**The mean nearest-neighbour distance of Zr3Cu4Ge2 (P-62m) as a function of strain along [1-100] under uniaxial stress**

We searched for the strain along [1-100] under uniaxial stress that brought the mean nearest-neighbour distance of Zr3Cu4Ge2 (P-62m) to 2.5239 Å, to within 0.0002 Å, using PBEsol calculations in GPAW. Only a fixed set of settings was available for the simulations: -1, 0, +1 and +2 %.

The search began at 0 %, which gave 2.5234 Å. The value so far was too low. Since stretching a crystal usually moves its atoms apart, the next run used +2 %, which gave 2.5256 Å. Since 0 % and +2 % bracketed the target, +1 % was tried next and gave 2.5245 Å. Although 2.5239 Å fell between the values for 0 % and +1 %, neither was within the tolerance, and no setting lay between them. 0 % was the closer, giving 2.5234 Å. A straight-line estimate between the pair placed the target at about +0.5 %.